Finding the strain along [001] under uniaxial stress that gives YNiSb (half-Heusler) a chosen lattice thermal conductivity at 300 K

This part searches for a value of the strain along [001] under uniaxial stress that brings the lattice thermal conductivity at 300 K of YNiSb (half-Heusler) to 8.3 W/(m K). Results within 0.1 W/(m K) count as a match. The method is PBEsol, and the program is VASP. The set of possible settings is -1.5, 0, +1.5 and +3 %, and no others can be run.

The search begins at 0 %. Here the result is 9.6 W/(m K). This is too high. One result is not enough to tell which way to change the setting. I therefore tried -1.5 %, which gives 9.9 W/(m K). The last step went the wrong way. So the next run is at +1.5 %, on the other side. It gives 8.9 W/(m K). Following a straight line through the last two points, the target lies near +3.3 %. The next run is therefore at +3 %. It gives 8.3 W/(m K). The target of 8.3 W/(m K) is met within the tolerance. The search took four runs.